### Finding the biaxial strain in the (001) plane that gives Hf2TiVN4 (P2/m) a chosen volume per atom

Using MACE with MACE-MPA-0, we search for the biaxial strain in the (001) plane at which Hf2TiVN4 (P2/m) reaches a volume per atom of 10.314 Å³, within 0.010 Å³. Calculations are available only at the following settings: -2.4, -1.6, -0.8 and 0 %.

At 0 %, the first calculation gives 10.498 Å³.

The value so far is too high. Since stretching a crystal usually gives it more volume, the next setting should lie on the side this indicates, so we try -1.6 %. It gives 10.316 Å³. This lies close enough to the target, and we stop here.